The aim is to find the biaxial strain in the (10-10) plane at which SiGe9 (R3m) has a mean nearest-neighbour distance of 2.443 Å, to within 0.002 Å. The runs use Tersoff in LAMMPS. The settings available for the runs are -1.5, 0, +1.5 and +3 %, and no others.

The first run, at 0 %, gives 2.433 Å.

Our value is too low, and stretching a crystal usually moves its atoms apart. The search therefore moves to +3 %, where we get 2.451 Å.

The linear estimate from the last two runs puts the target near +1.7 %. We run at +1.5 %, the closest setting available, and get 2.442 Å.

This is close enough to 2.443 Å: 2.442 Å at +1.5 %, found in three runs.